## Selection of a crystal from crystals of space group Fm-3m by its lattice parameter a

Among 13 crystals of space group Fm-3m, one with a lattice parameter a of 9.2341 Å is sought. The tolerance is 0.0700 Å. Calculations use PBEsol+D3(BJ) in SIESTA 5.4.2 and cover one candidate per run.

The table lists the known mean atomic mass of each candidate.

| candidate | mean atomic mass (u) |
|---|---|
| KSbF6 | 34.36 |
| Cs2NaBiF6 | 61.18 |
| Rb2KAsF6 | 39.89 |
| Cs2InTlF6 | 69.90 |
| CsInF3 | 60.94 |
| Cs2AgBiF6 | 69.67 |
| CsTlF3 | 78.86 |
| MgZn7O8 | 38.12 |
| BaSrGe2O6 | 46.62 |
| Cs2NaLaCl6 | 64.04 |
| Sr6SnPbO2 | 88.36 |
| Cs2InBiF6 | 70.36 |
| Cs2CuBiF6 | 65.23 |

Earlier results for crystals of space group Fm-3m show a trend. Those with a higher mean atomic mass mostly have a larger lattice parameter a. This guides the choice of candidates.

Run 1: Sr6SnPbO2. Result: 10.0822 Å. The last result is too high. A crystal with a lower mean atomic mass is next. This is Cs2InTlF6, with a mean atomic mass of 69.90 u. It gives 9.3331 Å. The last two results define a straight line. It reaches the target near a mean atomic mass of 67.46 u. Cs2AgBiF6 is the nearest candidate left, at 69.67 u. It gives 9.2271 Å. The tolerance is met. This crystal is the result of the search.